Which of 9 crystals that contain zinc has a volume per atom of 19.705 Å³, within 0.400 Å³? I calculate the volume per atom with vdW-DF-cx in SIESTA 5.4.2, one candidate at a time.

The table gives the known mean atomic mass of each candidate.

| candidate | structure | mean atomic mass (u) |
|---|---|---|
| ZnBe3Te2S2 | R3m | 51.5 |
| ZnS | NiAs type | 48.7 |
| ZnCdSnO4 | Pmma | 51.5 |
| Zn2SeS | Pmn2_1 | 60.4 |
| Zn2Sn2As3P | C2 | 78.0 |
| Cu2ZnSnS4 | I-4 | 54.9 |
| CaZnTeSe | R3m | 78.0 |
| Zn2TeSe | P-4m2 | 84.3 |
| CdZnS2 | P-4m2 | 60.5 |

My choice was guided by earlier results for crystals that contain zinc. In these, a higher mean atomic mass mostly comes with a larger volume per atom.

The first candidate is Zn2Sn2As3P, with a volume per atom of 25.327 Å³.

Too high, so next comes CdZnS2 with a lower mean atomic mass of 60.5 u, giving 22.001 Å³.

That is too high, so I take a crystal with a lower mean atomic mass next: Cu2ZnSnS4, with 54.9 u. It gives 19.923 Å³.

The search ends with Cu2ZnSnS4, which gives 19.923 Å³, after three runs.